### Screening crystals of space group Imm2 for band gap

Among 13 crystals of space group Imm2, one with a band gap of 1.000 eV, to within 0.070 eV, is sought. Each candidate is calculated in turn with LDA in CP2K. Before these calculations, all structures had been relaxed with r2SCAN. Below, each candidate is listed with its known mean atomic mass.

| candidate | mean atomic mass (u) |
|---|---|
| Al2Ga3Sb5 | 87.19 |
| Al2Ga3P5 | 41.80 |
| Al2Ga3As5 | 63.77 |
| MgZn4O5 | 36.58 |
| Al2Ga2InAs5 | 68.28 |
| Hg5SeS4 | 121.02 |
| Mg4Cd3O7 | 39.03 |
| AlCuAg | 66.13 |
| Si3Ge2 | 45.90 |
| Al2Ga3N5 | 33.32 |
| Ti2VMoN2 | 45.11 |
| AlGaTeS2 | 57.69 |
| Si4Ge5Sn | 59.42 |

For crystals of space group Imm2, earlier results link the mean atomic mass to the band gap: where the mean atomic mass is higher, the band gap is mostly smaller. The choice of candidates follows this.

A first calculation for Ti2VMoN2 yields 0.000 eV. This is too low, so a crystal with a lower mean atomic mass is next: Al2Ga3N5, at 33.32 u. It gives 2.469 eV. The last two results, joined by a straight line, point to a mean atomic mass of about 40.33 u. Mg4Cd3O7, at 39.03 u, is the closest left and gives 1.051 eV. The search ends with this crystal, which meets the target of 1.000 eV after three runs.